# Finding a target basal-plane lattice thermal conductivity at 300 K among crystals that contain tellurium

Out of 13 crystals that contain tellurium, we want one whose basal-plane lattice thermal conductivity at 300 K comes to 26.0 W/(m K), with a tolerance of 1.0 W/(m K). The basal-plane lattice thermal conductivity at 300 K is computed with PET-MAD-S 1.6+D3(BJ) in UPET, one candidate after another.

For every candidate, the mean atomic mass is known beforehand and listed here.

```
candidate	structure	mean atomic mass (u)
MgTe	R-3m	76
Cd4HgTe3Se2	R3m	119
MgCdTe2	P3m1	98
ZnTe	wurtzite	96
MgTe	P4_2/mnm	76
WTeS	R3m	114
Zn2Cd3Te5	R3m	111
BeTe	R-3m	68
BiTeI	P3m1	154
AsTeI	P3m1	110
ZnTe	R-3m	96
Cd3Te2S	I-4m2	104
Cd3Te2Se	I-4m2	112
```

The choice is guided by what earlier results show for crystals that contain tellurium: where the mean atomic mass is higher, the basal-plane lattice thermal conductivity at 300 K is mostly lower.

1. First we calculate BiTeI and get 3.0 W/(m K).
2. Too low. We pick Cd3Te2S, whose mean atomic mass is lower at 104 u, and obtain 3.4 W/(m K).
3. The value is below the target, so we go to a lower mean atomic mass. BeTe, with 68 u, gives 26.2 W/(m K).

BeTe gives 26.2 W/(m K), close enough to 26.0 W/(m K), so we stop here after three runs.